Among 13 crystals of three elements, I looked for one with a volume per atom of 8.335 Å³, give or take 0.800 Å³. Each candidate was calculated separately with rev-vdW-DF2 in VASP.

These are the candidates, along with their mean atomic mass, which is already known:

| candidate | mean atomic mass (u) |
|---|---|
| CoPbH3 (Cmcm) | 53.8 |
| MnCdCl4 (P2/m) | 51.5 |
| MoSnS4 (P-3m1) | 57.1 |
| Al5Cu2Ag5 (P3m1) | 66.8 |
| Pb2TeSe (P4/mmm) | 155.2 |
| CrFeSe2 (P-4m2) | 66.4 |
| W3Se4O5 (Amm2) | 78.9 |
| FeAgH4 (Cmmm) | 28.0 |
| Sn2SeS3 (Cm) | 68.8 |
| CrCoCl6 (R3) | 40.5 |
| SnPbBr4 (R-3m) | 107.6 |
| VIr3O6 (R3) | 72.4 |
| Nb4Te5S3 (Pm) | 92.2 |

For crystals of three elements, earlier results suggest that those with a higher mean atomic mass mostly have a larger volume per atom too. That helps narrow down which candidate to try.

Starting with W3Se4O5, the calculated volume per atom is 22.378 Å³. Too high. Moving to a lower mean atomic mass, the next candidate is FeAgH4 (28.0 u), which gives 8.328 Å³. This one meets the target of 8.335 Å³, so the search ends here after two runs.